# Finding the strain along [001] under uniaxial stress that gives MnCo2Pb (Heusler) the wanted transverse strain

Here we search for the strain along [001] under uniaxial stress that gives MnCo2Pb (Heusler) a transverse strain of 0.633 %, within 0.060 %. Each run is a calculation with PBEsol in VASP 6.6.1. The available settings are -1.5, -0.75, +0.75 and +1.5 %, and runs can only be done at these values.

We start at +1.5 % and get -0.583 %.

The current result is too low. We can use what we know, namely that a crystal that is stretched in one direction usually shrinks across it, to pick +0.75 % as the next setting. It gives -0.291 %.

Following a straight line through the last two runs, the target should be at about -1.62 %. So we try -1.5 %, the nearest available setting, and get 0.593 %.

This result is within the tolerance, and we are done after three runs.